What we want is the biaxial strain in the (0001) plane at which InNi2SbO6 (R3) has a volume per atom of 11.84 Å³, give or take 0.02 Å³. To find it, we run SevenNet-l3i5 calculations in SevenNet. Before guessing, remember that the setting can only be 0, +1, +2 and +3 %, because those are the runs we are able to do.

We start at 0 % and get 11.49 Å³.

So far the result is too low. We know that stretching a crystal usually gives it more volume. That points us to +1 %, which comes out at 11.61 Å³.

If the change were linear, the target would be at about +2.9 %. Nearest to that is +3 %, and the run there gives 11.85 Å³.

That is within the tolerance, so we stop.